Matching a target band gap within crystals of four elements

Which of 13 crystals of four elements has a band gap of 5.599 eV, within 0.200 eV? I calculate the band gap one candidate at a time with G0W0@r2SCAN in VASP. Structures had been relaxed with r2SCAN prior to these runs. The mean atomic mass is already known for each candidate, as listed below.

| candidate | mean atomic mass (u) |
|---|---|
| Al5SbAsP3 (R3m) | 42 |
| InCuSeS (Cc) | 72 |
| Ca3HfSnO7 (I4mm) | 44 |
| TaNbBi2O8 (P2) | 68 |
| BaHfAl2O6 (P4/mmm) | 47 |
| AlGa4In3P8 (Pm) | 56 |
| Sr2ZrTiO6 (P4/mmm) | 41 |
| Cu2HgSiS4 (I-42m) | 61 |
| Sr2TaAlO6 (Fm-3m) | 48 |
| Mg2AlGa3O8 (R-3m) | 29 |
| Ga5SbAsP3 (R3m) | 64 |
| MgGaInO4 (R3m) | 39 |
| SrGaBO4 (Pnma) | 33 |

Within crystals of four elements, earlier results link a higher mean atomic mass to a smaller band gap in most cases. I let this steer the search.

I start with TaNbBi2O8, which gives 3.409 eV. Since the value falls short, I move to a lower mean atomic mass and choose AlGa4In3P8 (56 u). The result is 1.850 eV. Contrary to the rule of thumb, the result for AlGa4In3P8 drifted away from the target. The mean atomic mass is not the only factor. Since the value falls short, I move to a lower mean atomic mass and choose SrGaBO4 (33 u). The result is 5.797 eV. That puts it within the tolerance of the target, so this is the crystal sought, found after three runs.